Screening crystals of two elements for a given density

Which of 13 crystals of two elements has a density of 5.432 g/cm³, within 0.500 g/cm³? We compute the density one candidate at a time with PBE in VASP.

The known mean atomic mass of each candidate:

| candidate | structure | mean atomic mass (u) |
|---|---|---|
| NbSb | WC type | 107 |
| WPb | rock salt | 196 |
| AlP5 | P-6m2 | 30 |
| Be4Se | Cmmm | 23 |
| SmH3 | P1 | 38 |
| SrW2 | CdI2 type | 152 |
| KPt | CsCl type | 117 |
| K2S | antifluorite | 37 |
| Sb3S | P6_3/mmc | 99 |
| PtPb | NiAs type | 201 |
| Sb3P5 | F-43m | 65 |
| ZrSi2 | I-4m2 | 49 |
| Si7N | Im-3m | 26 |

Earlier results show that, for crystals of two elements, the density is mostly higher when the mean atomic mass is higher. This guides which candidate comes next.

Starting with KPt, the density comes out as 7.522 g/cm³.

Too high. Next is Sb3S, with the lower mean atomic mass of 99 u, giving 6.585 g/cm³.

A linear estimate from the last two results points to a mean atomic mass near 77 u, so we take Sb3P5 (65 u), the nearest remaining, and get 2.959 g/cm³.

The search ends without a match. The results so far and the search rule put the wanted mean atomic mass between 65 u and 99 u, and no untried candidate falls in that range. The closest result was that of Sb3S, at 6.585 g/cm³.